The task was to find the pressure that brought the lattice parameter a of Al4CuRh (Cmmm) to 5.3416 Å, within 0.0050 Å. Each run was an r2SCAN calculation done in VASP. We restricted ourselves to 0, 5, 10 and 15 GPa, because no calculations could be carried out at any other setting.

At 0 GPa, the first calculation gave 5.4494 Å. We were too high at this stage. Since pressure usually shortens the lattice parameters, we moved to 10 GPa, on the side that should correct this. That run gave 5.3736 Å.

A straight line through the last two runs reached the target at about 14.2 GPa. The nearest setting available was 15 GPa, which gave 5.3411 Å. This was within the tolerance, so the search stopped here.

The table below lists all the runs described above, in the order in which they were made.

| pressure (GPa) | a (Å) |
|---|---|
| 0 | 5.4494 |
| 10 | 5.3736 |
| 15 | 5.3411 |